Finding the biaxial strain in the (001) plane that gives Ge8Se7S (Cm) a chosen volume per atom

For Ge8Se7S (Cm), the volume per atom is to reach 23.42 Å³, within 0.04 Å³. The biaxial strain in the (001) plane needed for this is found with rev-vdW-DF2 calculations in Quantum ESPRESSO. Runs are available only at 0, +0.8, +1.6 and +2.4 %.

A first run is made at 0 %. The result is 23.15 Å³.

So far the value is too low. It is known that stretching a crystal usually gives it more volume. The search therefore moves to +0.8 %, which gives 23.43 Å³. This lies close enough to the target of 23.42 Å³. The search stops after two runs.